We want the thickness of a film with (11-20) faces at which NbVN2 (P-6m2) has a density of states near the Fermi level of 0.574 states/eV per atom, give or take 0.010 states/eV per atom. The runs below use PBEsol in VASP. For this one, runs can be done at 4.3, 5.7, 7.2 and 8.6 Å and nowhere in between.

The first run, at 5.7 Å, gives 0.831 states/eV per atom. Too high, but a single run doesn't show the trend. A second run at 4.3 Å gives 0.861 states/eV per atom. Wrong direction. Trying the other side, at 8.6 Å, gives 0.569 states/eV per atom. The result is within the tolerance around the target, which ends the search after three runs.